At which biaxial strain in its plane does the minimum direct gap of MoO2 (single layer) reach 1.629 eV, within 0.010 eV? Calculations with PBE in SIESTA answer this. Only the settings 0, +1, +2 and +4 % are available for the runs, so the answer has to be one of these.

The first run, at 0 %, gives 1.725 eV. Next comes +2 %, which gives 1.595 eV. It is chosen because the first run, made at the extreme setting, gave a value that was too high, so only settings on the opposite side are left to try. The target lies between the results at 0 % and +2 %, so the next run is at +1 %, between the two. It gives 1.657 eV. The settings +1 % and +2 % are neighbours, and the target of 1.629 eV lies between their results, but neither result is within the tolerance. The closer of the two is +1 %, with 1.657 eV. A straight line between the two results reaches the target at about +1.5 %.